Crystals of space group C2/c: screening by minimum direct gap

Calculations with PBEsol in VASP 6.6.1 are used to identify, among 13 crystals of space group C2/c, a crystal with a minimum direct gap of 5.0 eV, within 0.1 eV. Candidates are taken one at a time.

For each candidate, the mean nearest-neighbour distance has been determined in earlier calculations:

| candidate | mean nearest-neighbour distance (Å) |
|---|---|
| MgTiO3 | 1.85 |
| Sr2TeO5 | 2.07 |
| TiO2 | 1.81 |
| AlTlF4 | 1.95 |
| NbAlO4 | 1.85 |
| RbSbO2 | 2.19 |
| Hf2N2O | 2.07 |
| ScCuW2O8 | 1.89 |
| Li5HfP3 | 2.51 |
| LiTaGeO5 | 1.83 |
| LaNbS4 | 2.45 |
| LaB3O6 | 1.48 |
| SnSiO4 | 1.72 |

Among crystals of space group C2/c, earlier calculations indicate that those with a larger mean nearest-neighbour distance generally have a smaller minimum direct gap, and the selection was made on this basis.

The search begins with TiO2, which gives 3.5 eV. The result lies below the target, so LaB3O6, whose mean nearest-neighbour distance is smaller at 1.48 Å, is calculated next. It yields 5.0 eV. This crystal is therefore the one sought.